# Target lattice parameter a of TiPdGe (half-Heusler): scan over pressure

The aim was to find the pressure at which the lattice parameter a of TiPdGe (half-Heusler) reached 5.68 Å, within 0.01 Å. This was answered with PET-OMat-S+D3(BJ) calculations in UPET 0.3.1. Only the settings 0, 5, 10 and 20 GPa were available for the runs.

At 0 GPa, the first run gave 5.89 Å.

Because pressure usually shortens the lattice parameters and the value so far was too high, the setting 5 GPa was tried next. It gave 5.83 Å.

From the last two runs, a linear estimate pointed to about 17.5 GPa. At 20 GPa, the nearest setting available, the result was 5.68 Å.

With this the target was reached within the tolerance. The search took three runs in total.